Calculations with WC in GPAW 26.7.0 determine the biaxial strain in the (0001) plane at which the strain normal to the plane of RbLaS2 (R-3m) comes to 0.80 %, within 0.20 %. Calculations are available only at -2, -1, +1 and +2 %.

The search begins at +1 %, giving -0.80 %. Because a crystal that is stretched in a plane usually gets thinner across it, a value that is too low calls for a move to -2 %. That setting gives 1.58 %. The last two runs, joined by a straight line, reach the target at about -1.0 %. The run at -1 %, the nearest setting, yields 0.79 %. The target 0.80 % is met within the tolerance, which ends the search after three runs.